## Picking a crystal by its minimum direct gap among crystals that contain lead

Which of these 11 crystals that contain lead has a minimum direct gap of 1.607 eV, within 0.050 eV? We calculate the minimum direct gap one candidate at a time with LDA in GPAW. The crystal structures were relaxed beforehand with rev-vdW-DF2, a different method from the one used here. The mean atomic mass of each candidate is already known and listed here.

```
candidate    structure  mean atomic mass (u)
MgPbS2             R3m                    74
Pb4TeSe2S           Pm                   143
SnPb3O4             Pm                   101
Ge2Pb2TeSe3         Pm                   116
SnPb2Te2Se        P3m1                   145
PbSe          P6_3/mmc                   143
GePbPBr         Pmn2_1                    98
PbO               Cmce                   112
Pb2Bi2Se5        P-3m1                   136
Sn2Pb2Te3Se         Pm                   139
SnPbSeC            R3m                   104
```

For crystals that contain lead, earlier results point to a pattern: when the mean atomic mass is higher, the minimum direct gap is mostly smaller. We choose candidates with that in mind.

We start with GePbPBr: 0.957 eV.

Since that is too low, we choose MgPbS2, with a lower mean atomic mass of 74 u, and obtain 1.592 eV.

So this crystal is the one we were looking for.